The question is which biaxial strain in the (001) plane brings the strain normal to the plane of VWO5 (Pmn2_1) to -0.86 %, within 0.20 %. It is answered with r2SCAN in VASP. Values are available at -2.4, -1.2, +1.2 and +2.4 %. Other settings have no entries.

First run: at +2.4 %, -1.58 %. Because a crystal that is stretched in a plane usually gets thinner across it, a value that is too low calls for a move to -1.2 %. The run with -1.2 % gives 0.89 %. A linear estimate places the target at about +1.4 %. So the next run is at +1.2 %, which gives -0.83 %. This matches the target of -0.86 % within the tolerance. The search stops after three runs.

The runs are listed here in the order they were made.

\begin{tabular}{lr}
\hline
strain (\%) & normal strain (\%) \\
\hline
2.4 & -1.58 \\
-1.2 & 0.89 \\
1.2 & -0.83 \\
\hline
\end{tabular}